At which pressure does the band gap of Al2GaB3N6 (Amm2) come to 1.662 eV, within 0.010 eV? We answer this with calculations using LDA in CP2K. Calculations were possible only at 0, 1, 2, 3 and 4 GPa.

Our first run is at 0 GPa, and it comes out at 1.826 eV. Our first run used the outermost setting there is, and the value it gave is too high. That leaves just one side to explore, so we move on to 1 GPa, which yields 1.737 eV.

From the last two runs, a linear estimate gives about 1.8 GPa. We take the nearest available setting, 2 GPa, and obtain 1.663 eV. The result is within the tolerance, so the search is complete after three runs in total.